Among 10 crystals that contain hafnium, we look for a mean nearest-neighbour distance of 2.68 Å within 0.04 Å, computing each candidate with r2SCAN in VASP.

The following table gives the known mean atomic mass of each candidate:

| candidate | mean atomic mass (u) |
|---|---|
| Zr2HfNbO8 (Cm) | 48.49 |
| HfTiPb2O6 (P4mm) | 73.68 |
| HfIr2 (cubic Laves) | 187.64 |
| Zr4Hf3N7 (C2/m) | 71.32 |
| SrHfSi3O9 (P-6c2) | 35.31 |
| HfSi2GeO8 (P3) | 36.27 |
| HfNi2Sn (Heusler) | 103.65 |
| Hf3GeO8 (Cmmm) | 61.34 |
| HfTi2AlN (Cmcm) | 63.04 |
| HfNi2 (cubic Laves) | 98.63 |

For crystals that contain hafnium, earlier results link a higher mean atomic mass with a larger mean nearest-neighbour distance in most cases. The next choice relies on this.

We start with SrHfSi3O9. The calculation gives 1.72 Å. The result lies below the target. We move to a higher mean atomic mass and choose HfNi2Sn (103.65 u), which yields 2.69 Å. The value meets the target of 2.68 Å within the tolerance, so this crystal is the one we want.